# Finding the pressure at which BaSe (rock salt) reaches a given lattice parameter a

In this exercise we look for the pressure at which BaSe (rock salt) has a lattice parameter a of 6.513 Å, within 0.004 Å. The calculations are done with PBE+D3(BJ) in Quantum ESPRESSO 7.5. Only the settings 0, 0.5, 1 and 1.5 GPa are open to calculation, so the search proceeds over this list alone.

A first calculation at 0 GPa yields 6.592 Å.
At this stage the value is too high. It is known that pressure usually shortens the lattice parameters, and so the setting 0.5 GPa should bring the value closer to the target. The run gives 6.564 Å.
The straight line through the two latest runs meets the target at about 1.41 GPa. Taking the nearest available setting, 1.5 GPa, we find 6.513 Å.
The result is within the tolerance of the target, so we stop here, having made three runs.

The table below lists all the runs described above, in the order in which they were made.

```
pressure (GPa),a (Å)
0,6.592
0.5,6.564
1.5,6.513
```